The target was an effective hole mass of 0.22 mₑ, within 0.03 mₑ. The candidates were 11 crystals of space group Pm. I calculated one at a time, with PBE in Quantum ESPRESSO 7.5. Earlier calculations give the band gap for each candidate:

```
candidate    band gap (eV)
BeCd2HgS4             0.97
BeCd2HgSe4            0.44
BeCd2HgTe4            0.56
LaLuY2N3F3            1.63
MgZn2CdTe4            1.15
Al3Ga3In2N8           1.05
Al2Ga6P7N             0.75
Ga2In4AsP5            0.31
AlIn5P6               0.74
ZrTi3O8               2.85
Al8As3P5              1.68
```

I chose by band gap. In earlier results for crystals of space group Pm, crystals with a larger band gap mostly have a larger effective hole mass.

The first run was for Al3Ga3In2N8. It gave an effective hole mass of 0.59 mₑ. The result was above the target. So I went to a smaller band gap and chose Al2Ga6P7N (0.75 eV). That gave 0.23 mₑ. This one fits, so I stopped here.